**Looking through crystals of space group P2_1/c for a set value of minimum direct gap**

We have 12 crystals of space group P2_1/c and want the one whose minimum direct gap is 2.07 eV, give or take 0.20 eV. Using HSE06 in VASP, we compute the minimum direct gap candidate by candidate. The structures used here had already been relaxed with PBEsol.

Here are the candidates with their known mean atomic mass:

```
candidate	mean atomic mass (u)
SrVN2	41.6
NaSb	72.4
FeSbTe	101.7
OsSbSe	130.3
PbTe2O5	67.8
NaBS2	24.5
HfO2	70.2
MgAlPO5	20.3
OsAsS	99.1
SnSiO4	35.1
ScAl2InO6	31.0
LiBO2	12.4
```

Among crystals of space group P2_1/c, a higher mean atomic mass mostly goes with a smaller minimum direct gap, according to earlier results. That helps us pick the next candidate. Starting with NaBS2, we get 3.12 eV. Too high, so we move to a higher mean atomic mass and try SnSiO4 (35.1 u), which gives 3.99 eV. For SnSiO4, the value went the wrong way despite the rule of thumb. Clearly the mean atomic mass does not decide everything, and the search continues. Since the result is above the target, we pick HfO2, with a higher mean atomic mass of 70.2 u. Result: 5.73 eV. The result for HfO2 moved away from the target, against the rule of thumb, so the mean atomic mass is not all that counts. We carry on with the search. Since the result is above the target, we pick FeSbTe, with a higher mean atomic mass of 101.7 u. Result: 1.07 eV. A linear estimate from the last two results points to a mean atomic mass of roughly 94.9 u. The closest remaining candidate is OsAsS, at 99.1 u, which gives 2.21 eV. So this is the crystal we wanted, and the search ends here.